For AlRu (CsCl type), the density depends on the share of Ru replaced by Pt. The search seeks a density of 11.0 g/cm³, within 0.2 g/cm³. The calculations use UPET with PET-OMat-S. Runs can be made at 0, 37.5, 62.5, 87.5 and 100 % only.

A first calculation at 37.5 % yields 9.9 g/cm³.

This lies below the target. To find the direction, a run at 0 % follows. It yields 7.8 g/cm³.

By a linear estimate, the target lies at about 57 %. The run is made at 62.5 %, the nearest possible setting. It yields 11.0 g/cm³.

The value is within the tolerance of the target, so the search stopped.